Objective: find the strain along [110] under uniaxial stress at which the density of ZrCoBi (half-Heusler) reaches 10.271 g/cm³ within 0.006 g/cm³. Each run is a PBEsol calculation in VASP. Runs are available only at the following settings: -1.5, -0.75, 0, +0.75 and +1.5 %.

Starting at 0 %, the result is 10.305 g/cm³.

As stretching a crystal usually lowers its density, a value that is too high indicates on which side to continue. The next run uses +1.5 % and yields 10.241 g/cm³.

Assuming a linear dependence between the last two runs gives +0.80 %. The closest setting available, +0.75 %, yields 10.274 g/cm³.

The tolerance is met. No further runs are made.